# Identifying a crystal among crystals of space group Cm with a required mean nearest-neighbour distance

Which of 13 crystals of space group Cm has a mean nearest-neighbour distance of 2.66 Å, within 0.04 Å? The mean nearest-neighbour distance is calculated for one candidate at a time with PET-MAD-S 1.6+D3(BJ) in UPET.

The table below gives the known mean atomic mass for every candidate.

<table>
<tr><th>candidate</th><th>mean atomic mass (u)</th></tr>
<tr><td>W2SeS3</td><td>90</td></tr>
<tr><td>Nb2Br7Cl</td><td>78</td></tr>
<tr><td>Al2GaInN4</td><td>37</td></tr>
<tr><td>Ga3In3Sb2N4</td><td>71</td></tr>
<tr><td>Sc2AlIn3N6</td><td>45</td></tr>
<tr><td>W2MoS6</td><td>73</td></tr>
<tr><td>Bi4TeSe5</td><td>136</td></tr>
<tr><td>Ga3In3Sb2P4</td><td>77</td></tr>
<tr><td>Ga3In3Sb2As4</td><td>91</td></tr>
<tr><td>Cd2SbPS6</td><td>57</td></tr>
<tr><td>YInN2</td><td>58</td></tr>
<tr><td>MgCdTeS</td><td>74</td></tr>
<tr><td>GeSnSb4Te8</td><td>121</td></tr>
</table>

For crystals of space group Cm, previous results indicate that the mean nearest-neighbour distance is mostly larger where the mean atomic mass is higher. The choice of candidates is guided accordingly.

Sc2AlIn3N6 is calculated first. Its mean nearest-neighbour distance is 2.02 Å. Being too low, the last result points to a higher mean atomic mass. Ga3In3Sb2As4, with 91 u, is calculated next and gives 2.53 Å. The result is too low, so a crystal with a higher mean atomic mass is taken next: GeSnSb4Te8, with a mean atomic mass of 121 u. It gives 2.97 Å. The search ends without a match. Based on the results so far and the rule guiding the search, the wanted crystal should have a mean atomic mass between 91 u and 121 u, yet none of the untried candidates falls in that range. The closest result was that of Ga3In3Sb2As4, at 2.53 Å.